At what biaxial strain in the (001) plane does the volume per atom of CdHgTeS (Pmm2) equal 31.11 Å³ to within 0.02 Å³? This is determined by PBE calculations in VASP. Calculations are available only at the following settings: -1, -0.5, 0, +0.5 and +1 %.

A first calculation at 0 % returns 31.20 Å³. The current result is too high, and stretching a crystal usually gives it more volume. The search therefore moves to −1 %. Result: 31.02 Å³. The linear estimate based on the last two runs is −0.50 %. At −0.5 %, the nearest setting available, the result is 31.11 Å³. The deviation from 31.11 Å³ is within the tolerance. The search is complete after three runs.